This search covers 12 crystals of space group P4/mmm. It looks for an elastic constant C11 of 343 GPa, within 20 GPa. Each run is a PET-MAD-S 1.6 calculation in UPET for a single candidate. Input data: the volume per atom of each candidate, from earlier calculations.

```
candidate  volume per atom (Å³)
MgZn3Bi2S                25.486
Sn2SbI                   33.021
TiNbCN                   10.503
NbAl2Ir                  15.075
TiTaCN                   10.391
BaAlS2F                  19.028
InPt6Sb                  16.425
TiVCN                     9.321
Ba2ZrPbO6                15.347
Y2GaInN4                 13.183
K2AlF5                   16.030
AlPbS2F                  17.556
```

Guide for the search: earlier results for crystals of space group P4/mmm. In these, the elastic constant C11 is mostly lower where the volume per atom is larger. Run 1: MgZn3Bi2S. Result: 89 GPa. The result falls short. The search moves to a smaller volume per atom. The candidate is NbAl2Ir, at 15.075 Å³. The result is 253 GPa. The target should lie near a volume per atom of 9.362 Å³, by a straight line through the last two results. TiVCN has 9.321 Å³, the nearest value left. The calculation gives 448 GPa. By a straight line through the last two points, the target needs a volume per atom of about 12.419 Å³. Of the remaining crystals, Y2GaInN4 is closest with 13.183 Å³. It yields 333 GPa. The tolerance is met. This crystal is the result of the search.